## Biaxial strain in the (001) plane as a control on the volume per atom of MgZnCdO3 (Cm)

Using PBE in VASP, we searched for the biaxial strain in the (001) plane giving a volume per atom of 13.842 Å³ for MgZnCdO3 (Cm), to within 0.040 Å³. The available runs covered -3, -1.5, 0, +1.5 and +3 % and no other settings.

The search began at -1.5 %, with a result of 13.529 Å³.

0 % came next and gave 13.730 Å³. It was chosen because the value had been too low and stretching a crystal usually gives it more volume.

A straight line through the last two runs reached the target at about +0.8 %. The nearest available setting was +1.5 %, which gave 13.916 Å³.

No setting met the tolerance. The target of 13.842 Å³ lay between the results for 0 % and +1.5 %, which are neighbouring settings, but neither was close enough. The closest was +1.5 %, at 13.916 Å³, and a straight line between the two results reached the target at about +0.9 %.